# Determination of the pressure at which ScPb2BiO6 (P4/mmm) reaches a specified volume per atom

The following runs, performed with PBE in VASP 6.6.1, seek the pressure that brings the volume per atom of ScPb2BiO6 (P4/mmm) to 14.110 Å³, with a tolerance of 0.030 Å³. Calculations are available only at the following settings: 0, 1.5, 3 and 6 GPa.

The first run, at 0 GPa, gives 14.755 Å³. So far the result is too high. It is known that pressure lowers the volume per atom. The search therefore moves to 3 GPa, which yields 14.406 Å³.

From the last two runs, a linear estimate puts the target at about 5.5 GPa. Of the settings available, 6 GPa lies closest, and there the result is 14.108 Å³. This is close enough to the target of 14.110 Å³ to satisfy the tolerance. The search therefore ends, having required three runs.

The table that follows gathers all of the runs described above, in their original order.

| pressure (GPa) | volume per atom (Å³) |
|---|---|
| 0 | 14.755 |
| 3 | 14.406 |
| 6 | 14.108 |